### Screening crystals that contain tin for a prescribed maximum zone-centre phonon frequency without LO shift

The aim is to find, among 9 crystals that contain tin, a crystal whose maximum zone-centre phonon frequency without LO shift equals 202 cm⁻¹ to within 20 cm⁻¹. Candidates are evaluated successively by PET-OMAD-S calculations with UPET 0.3.1. For each candidate, the bulk modulus has been determined in earlier calculations. These values are collected below.

\begin{tabular}{lrr}
\hline
candidate & structure & bulk modulus (GPa) \\
\hline
GeSn3Pb3 & Cm & 35.78 \\
Nb6SnPb & Pm-3 & 151.69 \\
SnSeO4 & Cmmm & 172.63 \\
CdAgIrSn & P2\_1 & 120.75 \\
SnC & wurtzite & 124.73 \\
GeSn2S3 & P-3m1 & 62.81 \\
Si4GeSn & Cm & 72.51 \\
TiSn3Se4S4 & Cm & 36.62 \\
SnSb & rock salt & 54.73 \\
\hline
\end{tabular}

As earlier results for crystals that contain tin show, candidates whose bulk modulus is higher usually have a maximum zone-centre phonon frequency without LO shift that is higher as well. The search is steered by this trend.

1. We begin with Si4GeSn, for which the maximum zone-centre phonon frequency without LO shift comes out as 488 cm⁻¹.
2. With the result too high, GeSn3Pb3 is selected for its lower bulk modulus (35.78 GPa). Its calculated value is 191 cm⁻¹.

With this result, the desired crystal has been found after two runs in total.